**Finding the biaxial strain in the (100) plane that gives PbTiO3 (Amm2) a chosen minimum direct gap**

Our question is at what biaxial strain in the (100) plane the minimum direct gap of PbTiO3 (Amm2) reaches 2.343 eV, allowing a tolerance of 0.020 eV. To answer it, we run calculations with PBEsol in VASP 6.6.1. For these calculations we started from crystal structures that had been relaxed with PBE. Only -3, -2, -1 and 0 % are available as settings for the runs, and any answer must be chosen from among them.

Our first calculation, at 0 %, yields 2.577 eV. Since the first run sat at the edge of the available settings and its value was too high, all remaining candidates lie on one side. Of these, -1 % comes next, and it gives 2.513 eV. Using a straight line through the last two points, we estimate that the target lies at about -3.7 %. The run at -3 %, the nearest available setting, yields 2.143 eV. A straight line through the last two runs reaches the target at about -1.9 %. The nearest setting available is -2 %, and it gives 2.330 eV. The result lies within the tolerance, which means the search is finished. Reaching 2.343 eV took four runs.